The task is to find the biaxial strain in the (0001) plane at which Li4PCl (R-3m) has a minimum direct gap of 0.60 eV, within 0.01 eV. The runs use PBEsol in VASP. Results can be obtained for -4.5, -3, -1.5 and 0 %, and for no other settings.

At 0 %, the first run gives 0.68 eV. Result of the first run: too high, at an extreme setting. That leaves the settings on one side only. Next: -1.5 %, which gives 0.64 eV. Drawing a straight line through the last two results puts the target at about -3.0 %, so -3 % is run next and gives 0.60 eV. This is within the tolerance, so the search ends here.

Listed below, in order of execution, are the runs described so far.

| strain (%) | minimum direct gap (eV) |
|---|---|
| 0 | 0.68 |
| -1.5 | 0.64 |
| -3 | 0.60 |